Picking one of the crystals that contain molybdenum by its formation energy

Among 10 crystals that contain molybdenum, which one has a formation energy close to 0.57 eV/atom? We accept anything within 0.04 eV/atom. Each run is an r2SCAN calculation in GPAW.

From earlier calculations, we already know the volume per atom of each candidate. Here they are.

```
candidate      structure  volume per atom (Å³)
TiAlMo      half-Heusler                18.834
W3Mo5N8            P-6m2                10.031
W2Mo2Si7Ge          P4mm                13.650
VMoSi3Ge            Amm2                13.509
Ti3MoSi3Ge          Pmm2                14.781
TaWMoN3               R3                10.258
IrRu5WMo            Amm2                14.115
MoP2              P6/mmm                13.905
NbMoC2            P4/mmm                10.785
TaW4Mo3             Cmmm                16.096
```

Earlier results for crystals that contain molybdenum show a trend. Those with a larger volume per atom mostly have a higher formation energy. We use this to guide the choice. First up is Ti3MoSi3Ge, which gives -0.40 eV/atom. Too low. We move to TiAlMo, whose volume per atom is larger at 18.834 Å³. That gives 0.57 eV/atom. That is close enough to the target. This crystal is the one, and it took two runs to find.